**Searching among crystals of two elements for a chosen density**

The search covers 10 crystals of two elements, with the goal of a density of 9.384 g/cm³ within 0.400 g/cm³. One candidate at a time is calculated with PW91, run in SIESTA. The following table lists the candidates together with their known mean atomic mass.

| candidate | structure | mean atomic mass (u) |
|---|---|---|
| Zn3As2 | Pn-3m | 69.20 |
| CO2 | P6_222 | 14.67 |
| OsSi | P2_13 | 109.16 |
| LiZr | P4/nmm | 49.08 |
| GeO2 | P3_121 | 34.88 |
| LaS | rock salt | 85.48 |
| TiMo5 | P4/mmm | 87.94 |
| Ta2Cl | C2/m | 132.45 |
| SiGe | Cm | 50.36 |
| WMo2 | Fmmm | 125.25 |

In earlier results for crystals of two elements, candidates with a higher mean atomic mass have mostly had a higher density. This is used here to narrow the choice.

For Zn3As2, the first candidate, the result is 5.417 g/cm³.

To raise the value toward the target, we move to a higher mean atomic mass with OsSi, whose mean atomic mass is 109.16 u. Its result is 13.049 g/cm³.

A straight line through the last two results puts the target at a mean atomic mass of about 89.97 u. Of the crystals left, TiMo5 comes nearest (87.94 u), and it gives 9.196 g/cm³.

This crystal meets the requirement, and the search is complete after three runs.